## Crystals that contain vanadium: selecting by Young's modulus

The task is to find, among 11 crystals that contain vanadium, one with a Young's modulus of 128.77 GPa, within 10.00 GPa. Candidates are calculated one by one with PET-OMat-S in UPET 0.3.1. Below is the formation energy for each candidate, taken from earlier calculations.

| candidate | structure | formation energy (eV/atom) |
|---|---|---|
| Nb3V3Mn2 | R3m | −0.0479 |
| Ta4VC5 | Immm | −0.5864 |
| V3Cr2N5 | C2/m | −0.8001 |
| V2Si3Ge | C2 | −0.3757 |
| V3Co4MoSi4 | P-43m | −0.4873 |
| VWSi2Ge2 | Amm2 | −0.1693 |
| V4GeSn3 | P2/m | 0.2643 |
| HfTi4Ta2VSi8 | Cmmm | −0.4028 |
| VMoP2 | P3m1 | −0.7354 |
| HfTi4V2N7 | R3m | −1.5496 |
| TaNb2VN4 | R3m | −0.9516 |

Earlier results for crystals that contain vanadium show a trend. Those with a higher formation energy mostly have a lower Young's modulus. This guides the choice.

For V2Si3Ge, the first candidate, the calculation gives 293.29 GPa. The last result is too high. So a crystal with a higher formation energy is next: V4GeSn3, with 0.2643 eV/atom. It gives 83.82 GPa. A straight line through the last two results puts the target at a formation energy of about 0.1270 eV/atom. Of the candidates left, Nb3V3Mn2 comes nearest, at −0.0479 eV/atom. It gives 123.88 GPa. The result is within the tolerance. The search ends with this crystal.